Tuning the band gap of CdCl2 (R-3m) through the strain along [11-20] under uniaxial stress

To find the strain along [11-20] under uniaxial stress at which CdCl2 (R-3m) attains a band gap of 3.429 eV, within 0.005 eV, we performed a series of PBE+D3(BJ) calculations with SIESTA 5.4.2. Since runs are possible only at -2, -1, 0, +1 and +2 %, the answer is restricted to these values.

At 0 %, the initial run gives 3.492 eV. The result lies above the target. Because one run alone does not indicate the direction of change, we carried out a second calculation at -2 %, which yields 3.529 eV. The previous step took the value further from the target, and the next calculation was therefore made at +1 %, on the other side. It yields 3.463 eV. A straight line through the last two results reaches the target at about +2.5 %. The nearest available setting is +2 %, which gives 3.432 eV. This is close enough to the target of 3.429 eV to fall within the tolerance, which ended the search.